A crystal with a set effective electron mass, chosen from crystals of four elements

This section searches 10 crystals of four elements for one whose effective electron mass is 0.315 mₑ, within 0.010 mₑ. Each candidate is calculated in turn with PBE in GPAW. The crystal structures had been relaxed with PBEsol before these calculations.

Earlier calculations give the following minimum direct gap for each of the candidates.

| candidate | minimum direct gap (eV) |
|---|---|
| LiIn2AuSe4 (I-4) | 0.390 |
| AlGaTlP3 (Imm2) | 0.950 |
| RbLiTa2O6 (Pmm2) | 2.343 |
| Mg3Zn3Se5S (P3m1) | 1.821 |
| MgZn2CdSe4 (Pm) | 1.320 |
| Zn5HgTe4Se2 (P3m1) | 0.421 |
| CsNaPb2I6 (P4/mmm) | 1.234 |
| Sr2TiPbO6 (I4/m) | 1.827 |
| Cs2Pb2I3Br3 (Cmmm) | 1.324 |
| Al3Ga2InP6 (Cm) | 1.730 |

The search is guided by earlier results for crystals of four elements, in which those with a larger minimum direct gap mostly also have a larger effective electron mass.

For the first candidate, RbLiTa2O6, the calculated effective electron mass is 0.478 mₑ. The result lies above the target. The next candidate therefore has a smaller minimum direct gap: Cs2Pb2I3Br3, at 1.324 eV, which gives 0.164 mₑ. The last two results, joined by a straight line, point to a minimum direct gap of about 1.814 eV. Running Mg3Zn3Se5S (1.821 eV), the nearest remaining, gives 0.168 mₑ. The result lies below the target. The next candidate therefore has a larger minimum direct gap: Sr2TiPbO6, at 1.827 eV, which gives 0.399 mₑ. For reference, the minimum direct gap sought lies in the interval from 1.821 eV to 1.827 eV, as follows from the results so far and the rule used to choose candidates. The untried candidates all lie outside this interval. The search therefore closes without a match, and the closest computed value is 0.399 mₑ, for Sr2TiPbO6.